Solving for the pressure at which Si3GeC2 (C222) reaches a target lattice parameter a

Task: find the pressure that brings the lattice parameter a of Si3GeC2 (C222) to 4.627 Å. The result may deviate by 0.005 Å. We compute with PBEsol in GPAW. Only the following settings can be computed: 0, 3, 6 and 9 GPa.

At 0 GPa, the first run yields 4.724 Å. The value so far is too high. We know that pressure usually shortens the lattice parameters. The next setting is therefore 6 GPa. It gives 4.657 Å. Draw a straight line through the last two points. It meets the target near 8.7 GPa. At 9 GPa, the closest setting, we get 4.628 Å. That lies within the tolerance. The search took three runs.